Finding the biaxial strain in the (001) plane that gives Y2SiGeO7 (Pm) a target minimum direct gap

The aim is to find the biaxial strain in the (001) plane that brings the minimum direct gap of Y2SiGeO7 (Pm) to 4.421 eV, within 0.006 eV. Each run is a TPSS calculation in VASP. Before these calculations, all structures were relaxed with PBE. For reference, the available settings are -2, -1, 0, +1 and +2 %, and no others.

The first run, at +2 %, gives 4.316 eV.

Since the first run already used the outermost setting and fell short, only one side of the range is left to try. With +1 %, the value comes out at 4.362 eV.

A linear estimate from the last two runs puts the target near -0.3 %. The closest setting that can be used is 0 %, and it gives 4.402 eV.

Since the change was in the right direction but too small, we continue to -2 %, which yields 4.452 eV.

The last two points define a straight line that meets the target at about -0.8 %. At -1 %, the closest available setting, the value is 4.433 eV.

Between -1 % and 0 %, two adjacent settings, the result passes the target of 4.421 eV without landing within the tolerance. The nearer one is -1 %, which gives 4.433 eV. A linear estimate places the target at about -0.6 %.